Locating a target band gap within a set of crystals of space group Imm2

To find a crystal among 9 crystals of space group Imm2 with a band gap of 2.43 eV (within 0.10 eV), candidates were calculated one after another at the PBE level using CP2K. All calculations were carried out on structures that had been relaxed beforehand using PBEsol. The previously known mean atomic masses of the candidates are collected in the following table.

| candidate | mean atomic mass (u) |
|---|---|
| Si3Ge2C | 40.3 |
| SrZrAl2O6 | 32.9 |
| CaZrAl2O6 | 28.1 |
| BaZrAl2O6 | 37.9 |
| AlGa2N3 | 34.7 |
| MgZrAl2O6 | 26.5 |
| Zr2HfCN2 | 66.8 |
| TiSiGeSnO8 | 32.9 |
| MnCd2S3 | 62.7 |

Among crystals of space group Imm2, a higher mean atomic mass has mostly gone with a smaller band gap in earlier results, and the choice of candidates is guided by this.

We began with CaZrAl2O6, whose band gap comes out as 3.69 eV. As the result is too high, Si3Ge2C was taken next because of its higher mean atomic mass, 40.3 u, and it gives 0.00 eV. Since the result falls short of the target, we moved to a lower mean atomic mass and calculated SrZrAl2O6 (32.9 u), obtaining 3.55 eV. A linear estimate from the last two results places the target near a mean atomic mass of 35.2 u. The closest remaining candidate is AlGa2N3, with 34.7 u. It gives 2.45 eV. This crystal is therefore the one that was looked for, and the search ends after four runs.